### Dependence of the density of In2SiGeO7 (Cm) on biaxial strain in the (010) plane

The biaxial strain in the (010) plane at which In2SiGeO7 (Cm) has a density of 5.242 g/cm³ (tolerance 0.009 g/cm³) is determined from a series of SevenNet-l3i5 calculations with SevenNet 0.13.0. Calculations are available only at -2, -1, 0, +1 and +2 %.

The search begins at 0 % with a result of 5.173 g/cm³. The result is too low. The next setting, -2 %, was taken on the side indicated by the fact that stretching a crystal usually lowers its density. It gave 5.265 g/cm³.

The target lies between the results at -2 % and 0 %, so the next run is at -1 %, between the two. It gives 5.218 g/cm³. The search ends without a match. Settings -2 % and -1 % are neighbours and their results enclose 5.242 g/cm³, yet both fall outside the tolerance. Closest: -2 %, 5.265 g/cm³. Interpolated setting for the target: about -1.5 %.